At which strain along [0001] under uniaxial stress does the density of BaTiO3 (P6_3/mmc) reach 5.87 g/cm³, within 0.01 g/cm³? I answered this with SevenNet-0+D3(BJ) calculations in SevenNet 0.13.0. I have -2, -1, 0, +1 and +2 % to choose from when setting up runs, and nothing in between.

I began with 0 % and got 5.81 g/cm³. The result so far is too low. Since stretching a crystal usually lowers its density, I moved to -1 %, which gives 5.84 g/cm³.

From a linear estimate over the last two runs, the target should be near -2.0 %. The nearest setting I can use is -2 %: 5.87 g/cm³. This lies within the tolerance, which ends the search after three runs.